## Screening of crystals that contain niobium with respect to density

Among 12 crystals that contain niobium, the one with a density of 10.731 g/cm³, within 0.200 g/cm³, was sought. The density was calculated for one candidate at a time at the PBEsol level with VASP 6.6.1.

For each candidate, the mean atomic mass is already known and is given in the table below.

<table>
<tr><th>candidate</th><th>mean atomic mass (u)</th></tr>
<tr><td>TaNb3V2C3 (Cm)</td><td>66</td></tr>
<tr><td>Ti3NbO8 (C2/m)</td><td>30</td></tr>
<tr><td>Sr2ScNbO6 (Fm-3m)</td><td>41</td></tr>
<tr><td>Sr2NbRuO6 (P4/mcc)</td><td>47</td></tr>
<tr><td>TaNb2B6 (R-3m)</td><td>48</td></tr>
<tr><td>TiTaNb2Ni8 (R3m)</td><td>74</td></tr>
<tr><td>TaNbGe2BiSb (Imm2)</td><td>125</td></tr>
<tr><td>ScNbSi4 (F222)</td><td>42</td></tr>
<tr><td>NbW7 (P2/m)</td><td>172</td></tr>
<tr><td>NbRuW2O8 (Cmmm)</td><td>57</td></tr>
<tr><td>LiNbSO2 (Cc)</td><td>33</td></tr>
<tr><td>HfTi2NbSi4 (Pmmm)</td><td>60</td></tr>
</table>

The choice of the next candidate was based on earlier results for crystals that contain niobium, according to which a higher mean atomic mass is mostly accompanied by a higher density.

1. The search was started with Sr2ScNbO6, giving 5.175 g/cm³.
2. The value being below the target, the next candidate was TaNbGe2BiSb, which has a higher mean atomic mass (125 u). It gave 10.753 g/cm³.

This crystal matches the target of 10.731 g/cm³ within the tolerance and was accordingly taken as the result of the search.